The question considered here is which of 9 crystals that contain carbon reaches an exciton binding energy of 1.8 eV to within 0.1 eV. Calculations in VASP with HSE06+BSE address it, candidate by candidate. Prior to these calculations, the crystal structures were relaxed with rVV10.

The following table lists the refractive index at 589 nm with excitons of the candidates, taken from earlier calculations.

| candidate | structure | refractive index at 589 nm, with excitons |
|---|---|---|
| H3CCl | P2_1/c | 1.67 |
| H4CSN2 | P2_12_12 | 1.97 |
| GeH9C3I | P2_1/m | 1.85 |
| H3CF | P2_1/c | 1.48 |
| SnH9C3I | P2_1/m | 1.93 |
| H4CN2O | P2_12_12 | 1.71 |
| H3CBr | P2_1/c | 1.78 |
| PbH9C3I | P2_1/m | 2.30 |
| H3CI | P2_1/c | 1.97 |

As earlier results for crystals that contain carbon show, those with a higher refractive index at 589 nm with excitons mostly have a smaller exciton binding energy, and this relationship informs the order in which candidates are examined.

1. As the first candidate, H3CCl is calculated, yielding an exciton binding energy of 2.5 eV.
2. To lower the result, a candidate with a higher refractive index at 589 nm with excitons is selected, namely GeH9C3I (1.85). It yields 1.7 eV.

With a value of 1.7 eV, GeH9C3I lies within the tolerance of the target, and two runs suffice.